One candidate at a time, MACE-MPA-0 calculations in MACE 0.3.16 are used to find which of 8 crystals of three elements reaches a formation energy of -1.725 eV/atom, to within 0.090 eV/atom. For reference, the mean nearest-neighbour distance of each candidate, known from previous calculations, is tabulated here.

```
candidate	structure	mean nearest-neighbour distance (Å)
ScBiO3	R-3c	2.158
HfZn2O4	spinel	2.027
SnPb3Te4	P4/mmm	3.244
Fe2CoPt	P4mm	2.542
Ge2Sn3O10	Cmmm	1.961
ZrHfSe4	R-3m	2.710
Mn2AlAu	P4/mmm	2.682
Mg2Cu3O5	R3m	1.971
```

The selection was guided by earlier results for crystals of three elements, according to which those with a larger mean nearest-neighbour distance mostly have a higher formation energy.

The first candidate is ZrHfSe4. Its formation energy comes out as -1.086 eV/atom. The value exceeds the target. A smaller mean nearest-neighbour distance is chosen, that of Fe2CoPt (2.542 Å), giving -0.101 eV/atom. The result for Fe2CoPt moved away from the target, against the rule of thumb. The mean nearest-neighbour distance is therefore not all that counts. The search is continued. Since the result is too high, Ge2Sn3O10 follows, its mean nearest-neighbour distance being smaller at 1.961 Å. It gives -1.777 eV/atom. The crystal sought is therefore this one. No further candidates were examined.